This entry records a search for the pressure at which Cd4TeSeS2 (Pm) attains a change in volume per atom of -3.5 % to within 0.1 %, using PBEsol in GPAW. Calculations for this entry are available only at 0.5, 1, 1.5 and 2 GPa.

A first calculation at 0.5 GPa returns -0.9 %. Too high at the extreme setting, so the next run moves inward. At 1 GPa the result is -1.8 %. A straight line through the last two runs reaches the target at about 1.94 GPa. The nearest available setting is 2 GPa, which gives -3.4 %. With this the result falls inside the tolerance, so no further runs are needed.